### Which of the crystals of space group R-3 that contain oxygen has the minimum direct gap we are after?

Which of 9 crystals of space group R-3 that contain oxygen has a minimum direct gap of 6.229 eV, within 0.100 eV? To find out, we calculate the minimum direct gap with HSE06@PBE in GPAW, one candidate at a time. For the geometry, an earlier relaxation with r2SCAN was used. What we already know is the mean atomic mass of each crystal:

```
candidate   mean atomic mass (u)
LiBiO3                      52.8
Li2MgC2O6                   14.4
BaSnB2O6                    37.4
BiSbO3                      75.7
Li2TaNbO6                   38.4
SnPbB2O6                    44.4
SrSnB2O6                    32.4
RbSn2P3O12                  33.8
LuInO3                      67.6
```

For crystals of space group R-3 that contain oxygen, earlier results show that mean atomic mass and minimum direct gap tend to move in opposite directions: a higher mean atomic mass mostly means a smaller minimum direct gap. We use this to pick the next candidate.

1. The first candidate is LuInO3, with a minimum direct gap of 4.762 eV.
2. The result is below the target, so we turn to a crystal with a lower mean atomic mass, namely SnPbB2O6 (44.4 u), which gives 5.482 eV.
3. Drawing a straight line through the last two points suggests a mean atomic mass of roughly 20.3 u. The nearest remaining candidate is Li2MgC2O6 (14.4 u), which gives 7.357 eV.
4. A linear estimate from the last two results points to a mean atomic mass near 32.4 u. Of those still untested, SrSnB2O6 is closest at 32.4 u, and it comes out at 6.253 eV.

With this result, the search is over: this is the crystal we wanted, found after four runs.